## Minimum direct gap among crystals with the wurtzite structure

Target: a minimum direct gap of 2.379 eV, within 0.200 eV. Candidates: 13 crystals with the wurtzite structure. Method: G0W0@PBE in VASP, one calculation at a time. The crystal structures were relaxed beforehand with a different method, PBE. For each candidate the mean atomic mass is available in advance:

| candidate | mean atomic mass (u) |
|---|---|
| CdSe | 95.69 |
| MgO | 20.15 |
| ZnSe | 72.18 |
| BeTe | 68.31 |
| AlN | 20.49 |
| MgSe | 51.64 |
| MgTe | 75.95 |
| ZnS | 48.72 |
| ZnTe | 96.49 |
| GaP | 50.35 |
| BeS | 20.54 |
| SiSn | 73.40 |
| BN | 12.41 |

Among crystals with the wurtzite structure, earlier results link the two properties. When the mean atomic mass is higher, the minimum direct gap is mostly smaller. The choice follows this.

1. First candidate: MgSe, giving 4.047 eV.
2. The last result is too high. So a crystal with a higher mean atomic mass is next: BeTe, with 68.31 u. It gives 3.724 eV.
3. Since the result is too high, the next candidate has a higher mean atomic mass. This is MgTe, with 75.95 u. Its result: 3.556 eV.
4. Too high. Next comes a crystal with a higher mean atomic mass, CdSe (95.69 u). Result: 1.146 eV.

After four runs, no crystal was found. The wanted crystal should have a mean atomic mass from 75.95 u to 95.69 u. This follows from the results and from the rule that guided the search. None of the remaining candidates falls in that window. The nearest value came from MgTe: 3.556 eV.